To find the biaxial strain in the (010) plane at which ZrCo5RuGe6 (Cmm2) has a strain normal to the plane of −2.262 % (within 0.200 %), I did a series of MACE-MPA-0 runs with MACE. The set-up only allows runs at -3, -1.5, +1.5 and +3 %, so I can't check any intermediate values.

Starting at −3 %, I obtained 2.494 %. So far the value had come out too high. As a crystal that is stretched in a plane usually gets thinner across it, the sensible next step was +1.5 %, and that run gave −1.153 %. A straight line through the last two runs reaches the target at about +2.9 %. The nearest available setting is +3 %, which gave −2.238 %. That falls within the tolerance, so no further runs were needed.